Among crystals that contain silver, a crystal with the right shear modulus

One of 11 crystals that contain silver is wanted with a shear modulus of 60.58 GPa, within 2.00 GPa. Candidates are calculated one at a time with PBEsol, using VASP. What earlier calculations tell us about the volume per atom of the candidates is summarised in this table.

```
candidate    structure  volume per atom (Å³)
Ga2Ag2TeSe3       Fmm2                25.603
TiAlAg            I4mm                15.927
Li2AgPb          F-43m                18.205
TaAg              Cmmm                17.025
CuAg3Br4         P-43m                26.931
LiAg5I6           P31m                33.214
Na3Ag3I2O2       P-4m2                19.319
InAgO2            R-3m                14.658
Ag2SiO3           Cmcm                14.207
Ti2CuAg           P4mm                15.106
Al2CuAg            R3m                14.966
```

Among crystals that contain silver, the volume per atom and the shear modulus tend to move in opposite directions in earlier results, so a larger volume per atom points to a lower shear modulus. This helps decide where to look. For LiAg5I6, the first crystal tried, the result is 5.82 GPa. The value lies below the target. A smaller volume per atom is needed, and TiAlAg, with 15.927 Å³, gives 62.36 GPa. With that, the target of 60.58 GPa is met within the tolerance, and the search has found its crystal after two runs.